Finding the biaxial strain in the (001) plane that gives Na3SbSe4 (I-43m) a chosen strain normal to the plane

At which biaxial strain in the (001) plane does the strain normal to the plane of Na3SbSe4 (I-43m) reach −1.1 %, within 0.2 %? Calculations with PBE in VASP answer this. Runs can only be done at -2.4, -1.2, +1.2 and +2.4 %.

Starting at −2.4 %, the calculation gives 2.4 %. The current result is too high, and a crystal that is stretched in a plane usually gets thinner across it. The search therefore continues with −1.2 %, which gives 1.1 %. A straight line through the last two runs reaches the target at about +0.8 %. The nearest available setting is +1.2 %, which gives −1.0 %. This is within the tolerance, and the search ends after three runs.